Question: which of the 13 crystals that contain sulfur has a maximum zone-centre phonon frequency without LO shift of 271.8 cm⁻¹, within 9.0 cm⁻¹? The maximum zone-centre phonon frequency without LO shift is calculated with MACE-MPA-0 in MACE, one candidate at a time. For each candidate, the mean nearest-neighbour distance is already available from earlier calculations:

```
candidate             mean nearest-neighbour distance (Å)
LaFePS (P4/nmm)                                     2.546
K3Ta2NbS9 (P4/mmm)                                  2.628
Cu2PS4 (I-42m)                                      2.133
Zn2PbS3 (P-3m1)                                     2.631
Sc8Te3SO8 (P4/mmm)                                  2.312
GeTeS4 (Cmmm)                                       2.479
TiNbS4 (P-4m2)                                      2.530
Zn4PbSeS4 (R3m)                                     2.422
Zn2HgS3 (I2_12_12_1)                                2.439
ZnCdHgS3 (P3m1)                                     2.466
TiPbS4 (Cmmm)                                       2.454
Mn2BeSeS2 (P3m1)                                    2.270
Mg4Se3S5 (P1)                                       2.352
```

In earlier results for crystals that contain sulfur, the maximum zone-centre phonon frequency without LO shift is mostly lower where the mean nearest-neighbour distance is larger. This is used to select among the candidates.

Starting with Cu2PS4, the maximum zone-centre phonon frequency without LO shift comes out as 425.7 cm⁻¹. The result exceeds the target. Next: Mg4Se3S5, whose mean nearest-neighbour distance is larger (2.352 Å). Result: 439.6 cm⁻¹. With Mg4Se3S5, the result moved away from the target. The rule of thumb fails here, so mean nearest-neighbour distance is not the only factor. The search continues. Since the last result is too high, the next candidate has a larger mean nearest-neighbour distance: K3Ta2NbS9, at 2.628 Å, giving 337.1 cm⁻¹. Too high. Next candidate, larger in mean nearest-neighbour distance: Zn2PbS3 (2.631 Å), with 268.1 cm⁻¹. This crystal is the one sought, and the search ends.